## Adjustment of biaxial strain in the (001) plane to reach the required band gap of ZrSi2O6 (C222)

This memo records a search for the biaxial strain in the (001) plane at which ZrSi2O6 (C222) has a band gap of 6.33 eV, within 0.01 eV, using mBJ in VASP. The geometries used here come from an earlier relaxation with r2SCAN. The accessible settings are limited to 0, +1.2, +2.4 and +3.6 %.

A first calculation at 0 % returns 6.40 eV. The extreme setting used first gave a value above the target, so the search continues on one side only, with +2.4 %. The result is 6.34 eV. This is within tolerance of the target, and the search ends.